The task is to find the biaxial strain in the (0001) plane at which Ga2SeS (P-6m2) has a volume per atom of 22.5 Å³, allowing a deviation of 0.1 Å³. To do so, we perform calculations with rev-vdW-DF2 in VASP. It should be kept in mind that runs are possible at -3.6, -2.4, -1.2 and 0 % and at no other settings.

We begin at 0 % and obtain 23.4 Å³.

The value so far is too high. We know that stretching a crystal usually gives it more volume, so the next setting to try is -2.4 %. It gives 22.6 Å³. This is within the tolerance of the target, so the search ends here after two runs.